In this protocol the share of Ru replaced by Ir is varied until the density of Ru (hcp), calculated with PET-OMAD-S in UPET, matches 12.38 g/cm³ within 0.50 g/cm³. Only the settings 0, 25, 50, 75 and 100 % are admissible in the runs, which means that the search proceeds over these values alone.

We begin at 75 %, where the calculation yields 20.33 g/cm³. Because the value is too high and the direction of the change is not yet known, a second calculation is carried out at 100 %, giving 22.74 g/cm³. The previous step led in the wrong direction. We therefore continue at 25 %, on the opposite side, where the result is 15.26 g/cm³. Moving on in the same direction, as the last step did not go far enough, we calculate at 0 % and obtain 12.61 g/cm³. That is close enough to the target, so the search stops at this point, having taken four runs.